# The pressure that gives Ga2B2AsN3 (Pmm2) a chosen lattice parameter a

Calculations with rVV10, run in the unnamed plane-wave code, were used to find the pressure that brings the lattice parameter a of Ga2B2AsN3 (Pmm2) to 3.0967 Å, allowing a deviation of 0.0010 Å. For this question the available runs cover 0, 1, 2, 3 and 4 GPa only.

At 4 GPa, the starting point, the calculation yields 3.0823 Å. So far the result is too low. It is known that pressure usually shortens the lattice parameters, so 2 GPa is the natural next step, and it gives 3.0911 Å. By a linear estimate from the last two runs, the target should lie near 0.7 GPa. Using the closest available setting, 1 GPa, gives 3.0964 Å. The value is close enough to the target of 3.0967 Å, which ends the search after three runs.